### Finding the share of Fe replaced by Ru that gives FeCoNi2 (R3m) a wanted net spin moment per atom

Question: at what share of Fe replaced by Ru is the net spin moment per atom of FeCoNi2 (R3m) equal to 1.31 μB, within 0.04 μB? Method: AM05 calculations with SIESTA 5.4.2. The structures used here come from an earlier relaxation with PBEsol, a different method. Only the settings 0, 33.3, 66.7 and 100 % are available for runs.

The first run, at 33.3 %, gives 0.97 μB. The result lies below the target. A second run at 66.7 % shows which way to go: it gives 0.81 μB.

Since the result got worse, the next run goes the other way, to 0 %, which gives 1.31 μB. That is close enough to 1.31 μB, so we stop.